At what biaxial strain in the (001) plane does the mean nearest-neighbour distance of FeCoCuAu (Pmm2) reach 2.504 Å, within 0.001 Å? To be settled by EAM calculations in LAMMPS. We are restricted to -1.6, -0.8, 0, +0.8 and +1.6 %. Any other setting cannot be run.

First run at 0 %: 2.507 Å. As the value is too high and stretching a crystal usually moves its atoms apart, the search moves to -0.8 %. This gives 2.504 Å. Inside the tolerance, so search finished. Total: two runs.